Runs with PET-MAD-S 1.6+D3(BJ) in UPET 0.3.1 are used to find the share of P replaced by As at which the lattice parameter a of AlP (zinc blende) equals 5.45 Å within 0.01 Å. Calculations are available only at the following settings: 0, 25, 50, 75 and 100 %.

A first calculation at 100 % yields 5.65 Å. Starting at an extreme setting gave a value above the target. The remaining candidates therefore all lie on one side, and 75 % is tried next. The result is 5.60 Å. A straight line through the last two runs reaches the target at about 0 %. The nearest available setting is 0 %, which gives 5.45 Å. Here the result meets the tolerance, and the search ends.